Problem: which of 16 crystals that contain zinc has a maximum zone-centre phonon frequency without LO shift of 537.01 cm⁻¹, within 20.00 cm⁻¹? The maximum zone-centre phonon frequency without LO shift is calculated for one candidate at a time with LDA in VASP.

For each candidate, the bulk modulus from earlier calculations is listed here.

```json
[
  {"candidate": "Mg2ZnCdO4", "structure": "P3m1", "bulk modulus (GPa)": 135.54},
  {"candidate": "Sc2ZnO4", "structure": "spinel", "bulk modulus (GPa)": 176.43},
  {"candidate": "ZnCd2Hg3Te6", "structure": "Cm", "bulk modulus (GPa)": 47.34},
  {"candidate": "ZnHgSe2", "structure": "P-4m2", "bulk modulus (GPa)": 63.69},
  {"candidate": "CaZnO2", "structure": "P3m1", "bulk modulus (GPa)": 109.35},
  {"candidate": "HfZn3", "structure": "Cu3Au type", "bulk modulus (GPa)": 126.65},
  {"candidate": "Mg3ZnSe4", "structure": "P3m1", "bulk modulus (GPa)": 55.07},
  {"candidate": "MnZn2Ni", "structure": "P4/mmm", "bulk modulus (GPa)": 157.46},
  {"candidate": "ZnHg", "structure": "P4/mmm", "bulk modulus (GPa)": 77.04},
  {"candidate": "Zn4WO7", "structure": "F-43m", "bulk modulus (GPa)": 172.41},
  {"candidate": "ZnSnN2", "structure": "P2_1/c", "bulk modulus (GPa)": 147.29},
  {"candidate": "ZnTe", "structure": "wurtzite", "bulk modulus (GPa)": 54.96},
  {"candidate": "ZnCu", "structure": "CsCl type", "bulk modulus (GPa)": 151.86},
  {"candidate": "ZnSe", "structure": "wurtzite", "bulk modulus (GPa)": 71.22},
  {"candidate": "MgZnO2", "structure": "P-4m2", "bulk modulus (GPa)": 145.15},
  {"candidate": "ZnSe", "structure": "zinc blende", "bulk modulus (GPa)": 71.76}
]
```

Among crystals that contain zinc, earlier results show that the maximum zone-centre phonon frequency without LO shift is mostly higher where the bulk modulus is higher. This rule guides the search.

To start, we take Zn4WO7, which gives 814.18 cm⁻¹. Too high, then. Next is CaZnO2, whose bulk modulus of 109.35 GPa is lower, and it yields 542.13 cm⁻¹. Since this crystal meets the target, the search is complete after two runs.